### Screening crystals that contain cerium by formation energy

Problem: which of 11 crystals that contain cerium has a formation energy of −2.7425 eV/atom, within 0.1000 eV/atom? The formation energy is calculated with SevenNet-l3i5 in SevenNet, one candidate at a time.

From earlier calculations, the candidates have the mean nearest-neighbour distances shown in the table.

```
candidate  structure  mean nearest-neighbour distance (Å)
Ce3ZrO8        Pm-3m                                2.293
KCeIrO4         I4mm                                2.112
Ce2LuScO6       P3m1                                2.227
Ce2TaPO8          Cm                                1.911
Ce2TiO6        P-3m1                                2.182
CeRh3B         Pm-3m                                2.298
CeAgSb2       P4/nmm                                3.048
CeAgSn        P6_3mc                                2.969
CeLuMgGe2       Cmmm                                2.787
CeGa2Ir2      I4/mmm                                2.644
CeAl2PbO6        R32                                2.018
```

For crystals that contain cerium, earlier results suggest that a larger mean nearest-neighbour distance mostly comes with a higher formation energy. The candidates are picked with this in mind.

1. For CeGa2Ir2, the first candidate, the calculation gives −0.6589 eV/atom.
2. Too high. Next is CeAl2PbO6, chosen for its smaller mean nearest-neighbour distance of 2.018 Å, and it gives −2.6383 eV/atom.
3. The straight line through the last two points meets the target at a mean nearest-neighbour distance near 1.985 Å. The candidate closest to this is Ce2TaPO8 (1.911 Å): −2.7582 eV/atom.

This is the crystal that was looked for, so the search ends here.